We have 10 crystals that contain boron and want one whose maximum zone-centre phonon frequency without LO shift is 1283.6 cm⁻¹, give or take 30.0 cm⁻¹. The maximum zone-centre phonon frequency without LO shift is calculated with PET-OMat-S+D3(BJ) in UPET, one candidate at a time.

Here is the mean nearest-neighbour distance of every candidate, as found in earlier calculations.

\begin{tabular}{lrr}
\hline
candidate & structure & mean nearest-neighbour distance (Å) \\
\hline
AlB5P3N3 & C2 & 1.61 \\
InB7N8 & Cmm2 & 1.49 \\
In2BN3 & Cmc2\_1 & 1.78 \\
GaInBP3 & P3m1 & 2.19 \\
AlB5As6 & Amm2 & 1.98 \\
MgB2Br8 & P-3m1 & 2.08 \\
ScB6N7 & Fmm2 & 1.48 \\
InB6N7 & Fmm2 & 1.48 \\
AlB5Sb3N3 & C2 & 1.69 \\
AlB5As3N3 & C2 & 1.64 \\
\hline
\end{tabular}

Earlier results for crystals that contain boron show that those with a larger mean nearest-neighbour distance mostly have a lower maximum zone-centre phonon frequency without LO shift. We use this to guide the choice.

Our first calculation, for AlB5Sb3N3, gives 1245.2 cm⁻¹.

Too low. Going to a smaller mean nearest-neighbour distance, we tried AlB5As3N3 (1.64 Å) and got 1268.1 cm⁻¹.

So this is the crystal we were looking for, and the search ends after two runs.